I want to find the number of layers at which the minimum direct gap of WS2 (P6_3/mmc) reaches 1.822 eV, within 0.004 eV, using LDA calculations in GPAW. The crystal structures had been relaxed with PBE+D3(BJ) before these calculations. For this, I am restricted to runs at 1, 2, 3 and 5 layers.

The first run, at 2 layers, gives 1.864 eV.
Above target. One run is not enough to choose a direction, so next is 3 layers, giving 1.837 eV.
Right direction, not far enough. Next is 5 layers, further on, which gives 1.824 eV.
Close enough to 1.822 eV. Search done.